## Finding the strain along [0001] under uniaxial stress that gives MgZnO2 (R-3m) a desired mean nearest-neighbour distance

Here the question is at which strain along [0001] under uniaxial stress the mean nearest-neighbour distance of MgZnO2 (R-3m) comes to 2.107 Å (within 0.001 Å). Calculations with rigid-ion Morse in LAMMPS provide the answer. Runs are available at -2, -1, 0, +1 and +2 % and at no other settings.

A first run at +1 % returns 2.103 Å. The value so far is too low. Since stretching a crystal usually moves its atoms apart, the next run moved to +2 %, which gave 2.107 Å. This is close enough to 2.107 Å to satisfy the tolerance, and the search stops at this point.